Which of 8 crystals of space group P3m1 that contain silver has a density of states near the Fermi level of 0.495 states/eV per atom, within 0.010 states/eV per atom? To answer this, candidates are calculated one after another with PBE in Quantum ESPRESSO. The calculations used crystal structures that had been relaxed beforehand with PBEsol. Each candidate's mean atomic mass is known in advance and is given in the following table.

| candidate | mean atomic mass (u) |
|---|---|
| InNi3CuAg | 77.05 |
| Al3CuAg | 50.47 |
| InNiAg | 93.79 |
| InAgAu2 | 154.16 |
| CoAg | 83.40 |
| InAg2Au2 | 144.90 |
| InCuAgPd3 | 100.92 |
| InNi3AgBi | 101.29 |

Earlier results for crystals of space group P3m1 that contain silver show that those with a higher mean atomic mass mostly have a lower density of states near the Fermi level. This was used to guide the choice of the next candidate.

The first calculation, for InAg2Au2, gives 0.289 states/eV per atom. The result is below the target, so we choose a crystal with a lower mean atomic mass, namely CoAg (83.40 u). It gives 0.548 states/eV per atom. From a straight line through the last two results, the target should lie at a mean atomic mass of about 95.98 u. InNiAg, at 93.79 u, is the nearest of those left and gives 0.490 states/eV per atom. The search stopped here, since this crystal gives the required value within the tolerance.